The question now is which of 10 crystals that contain potassium has a mean nearest-neighbour distance of 2.9954 Å, to within 0.0400 Å. I calculate the mean nearest-neighbour distance with PET-OMAD-S in UPET, one candidate at a time.

I already know the mean atomic mass of all candidates. Here it is:

| candidate | structure | mean atomic mass (u) |
|---|---|---|
| KLaTe2 | R-3m | 108.3 |
| K2CuBiI6 | Fm-3m | 111.2 |
| RbKH2 | P4/mmm | 31.6 |
| CsK3Pd2Cl8 | Fmmm | 53.3 |
| KMgSb | P4/nmm | 61.7 |
| KAgBr2 | P4/mmm | 76.7 |
| KLuS2 | R-3m | 69.5 |
| KLaTi2O6 | Pmm2 | 37.0 |
| KYNb2O6 | P4/mmm | 41.0 |
| K2TaSbO6 | Fm-3m | 47.7 |

Within crystals that contain potassium, earlier results point to a trend: the mean atomic mass and the mean nearest-neighbour distance mostly increase together. I choose the next candidate with this in mind. To begin, I calculate KLaTi2O6 and obtain a mean nearest-neighbour distance of 2.0499 Å. Too low, then. I move to KLaTe2, whose mean atomic mass is higher at 108.3 u, and get 3.2833 Å. The result is too high. The next candidate should have a lower mean atomic mass, so I take KAgBr2, with 76.7 u, and obtain 3.0174 Å. That meets the target 2.9954 Å within the tolerance, so the search ends with this crystal.